The aim is to find the strain along [1-100] under uniaxial stress at which the volume per atom of CsScMo2O8 (P-3m1) equals 19.806 Å³ to within 0.006 Å³. Calculations were performed with r2SCAN in the unnamed plane-wave code. Within this data set, the setting takes the values -1, -0.5, 0, +0.5 and +1 % only.

The first run, at 0 %, gives 19.865 Å³. It is known that stretching a crystal usually gives it more volume. As the value so far is too high, the next run used −1 % and yielded 19.807 Å³. This is within the tolerance, and the search ends after two runs.